The transverse strain of Mo4TeSe4S3 (Cm) should come to -0.11 %, within 0.02 %. The strain along [010] under uniaxial stress that achieves this is sought with PET-MAD-S 1.6+D3(BJ) in UPET. The available settings are -1.6, -0.8, +0.8 and +1.6 %, and nothing in between can be run.

The first run, at -1.6 %, gives 0.24 %.

The value so far is too high. Since a crystal that is stretched in one direction usually shrinks across it, the next setting is +0.8 %. It gives -0.12 %.

This lies within the tolerance. Done in two runs.

For exactly -0.11 %, interpolation between runs gives about +0.733 %.